Search among crystals that contain zinc for a given minimum direct gap

Which of 17 crystals that contain zinc had a minimum direct gap of 3.2 eV, to within 0.1 eV, was determined by calculating one candidate at a time with HSE06@PBE in GPAW. Structural relaxation had been carried out earlier with a different method, PBEsol. The candidates and their known values of mean atomic mass were as follows.

| candidate | mean atomic mass (u) |
|---|---|
| SrZn2As2 (P-3m1) | 73.6 |
| Zn3Te2S (C222) | 80.6 |
| MgZn5O6 (P3m1) | 37.3 |
| LiZn3SbO6 (R-3c) | 38.3 |
| MgZnHg2S4 (Pmm2) | 77.4 |
| ZnCdRh4O8 (F-43m) | 51.2 |
| Mg2ZnO3 (Pmmm) | 27.0 |
| MgZn2O3 (P6_3mc) | 33.8 |
| Mg2Zn3CdS6 (P3m1) | 45.8 |
| ZnCdTeSe (P3m1) | 96.1 |
| CaZn2O3 (P3m1) | 36.5 |
| SrZnNF (P4/nmm) | 46.5 |
| Zn4HgSe2S3 (Cm) | 71.6 |
| MgZn3Te4 (P6_3mc) | 91.4 |
| MgZnAsF (P3m1) | 45.9 |
| MgZn5Te2S4 (P3m1) | 61.2 |
| Zn2CdS3 (P3m1) | 56.6 |

In earlier results for crystals that contain zinc, those with a higher mean atomic mass had mostly shown a smaller minimum direct gap. The candidates were selected on this basis. Calculation began with ZnCdTeSe, whose minimum direct gap came out at 1.6 eV. The result fell short of the target, and MgZn5Te2S4, whose mean atomic mass was 61.2 u, was chosen for its lower mean atomic mass. It gave 1.0 eV. Against the rule of thumb, the result for MgZn5Te2S4 lay further from the target than before. The mean atomic mass thus did not account for everything, and the search proceeded. Since the value was below the target, the search moved to a lower mean atomic mass with Mg2ZnO3, at 27.0 u, which gave 4.5 eV. From the last two results, a straight line gave a mean atomic mass of roughly 39.7 u for the target. LiZn3SbO6, with 38.3 u, was nearest among those left and gave 3.3 eV. The result matched the target of 3.2 eV within the tolerance, so this crystal was the one sought.